Screening crystals of space group Cm for a particular minimum direct gap

One at a time, 10 crystals of space group Cm are examined with PBE+D3(BJ) in GPAW to find a crystal whose minimum direct gap comes to 1.12 eV, within 0.05 eV. Relaxation of the crystal structures preceded these calculations and was carried out with PBEsol.

The table below gives the known mean atomic mass of every candidate.

| candidate | mean atomic mass (u) |
|---|---|
| Zn10TeSe8S | 72 |
| Ga2In4As3P3 | 76 |
| AlGaSe3 | 67 |
| Ga3InAs2P2 | 67 |
| In5As2P3 | 82 |
| MgZnCd2Te4 | 103 |
| AlGaO3 | 29 |
| Ga2AsP | 61 |
| AlGaS3 | 39 |
| Zn3CdHg2Te6 | 123 |

The choice of candidates is guided by a trend seen in earlier results for crystals of space group Cm, in which a higher mean atomic mass is mostly accompanied by a smaller minimum direct gap. For Zn3CdHg2Te6, the first crystal examined, the result is 0.40 eV. The result falls short of the target, and the search turns to a lower mean atomic mass. The choice is MgZnCd2Te4, at 103 u, which yields 1.13 eV. This crystal fulfils the requirement, and no further candidates need to be examined.